## The maximum zone-centre phonon frequency without LO shift of Pt2Si (I4/mmm) as a function of biaxial strain in the (110) plane

Calculations with PBEsol in VASP were used to determine the biaxial strain in the (110) plane for which Pt2Si (I4/mmm) reaches a maximum zone-centre phonon frequency without LO shift of 316.74 cm⁻¹, within 2.00 cm⁻¹. The available runs are restricted to 0, +1.2, +2.4 and +3.6 %, and intermediate settings were not computed.

The first run, at +3.6 %, gives 300.06 cm⁻¹. With the first run at an extreme setting giving too low a value, there was only one way to go, and +2.4 % was run next, giving 315.76 cm⁻¹. This is within the tolerance, which ends the search after two runs.